### Screening point defects in crystals that contain copper for a target change in volume per atom

Among 10 point defects in crystals that contain copper, one with a change in volume per atom of −0.832 % (tolerance 0.200 %) is sought. Candidates are calculated one after the other with PET-OMAD-S+D3(BJ) in UPET.

For each candidate, the distance to the site's neighbours is already known from previous calculations. The values are:

| candidate | crystal structure | defect | mean distance to neighbours (Å) |
|---|---|---|---|
| ZnCu2GeS4 | Pmn2_1 | Si-doped, cell of 32 atoms | 2.1446 |
| GaCuSe2 | I-42d | 12.5% Cl | 2.4844 |
| Cu2ZnSnSe4 | I-4 | Al-doped, cell of 32 atoms | 2.4106 |
| GaInCu2O4 | P-3m1 | Hg-doped, cell of 32 atoms | 2.2793 |
| InCuSe2 | I-42d | Ag-doped, cell of 40 atoms | 2.5566 |
| Cu2O | Pn-3m | 25% N | 1.7895 |
| Ga3InCu4O8 | P2/m | Al-doped, cell of 32 atoms | 1.9439 |
| CuInS2 | I-42d | Se-doped, cell of 32 atoms | 2.6288 |
| Cu2ZnSnS4 | I-42m | Sb-doped, cell of 32 atoms | 2.6342 |
| GaCuTe2 | I-42d | Al-doped, cell of 40 atoms | 2.6072 |

For point defects in crystals that contain copper, previous results indicate that the change in volume per atom is mostly larger where the distance to the site's neighbours is larger. This trend is used to choose candidates.

The first candidate is Ag-doped InCuSe2, and its change in volume per atom comes out as 1.211 %.

To bring the value down, we go to a smaller distance to the site's neighbours. The candidate Hg-doped GaInCu2O4, at 2.2793 Å, gives 4.338 %.

The result for Hg-doped GaInCu2O4 moved away from the target, against the rule of thumb. The distance to the site's neighbours is evidently not all that counts, and the search continues. Since the value is too high, the next candidate is Cu2O with 25% N, with a smaller distance to the site's neighbours of 1.7895 Å. Its result is −0.666 %.

The search is complete after three runs, with this crystal as the result.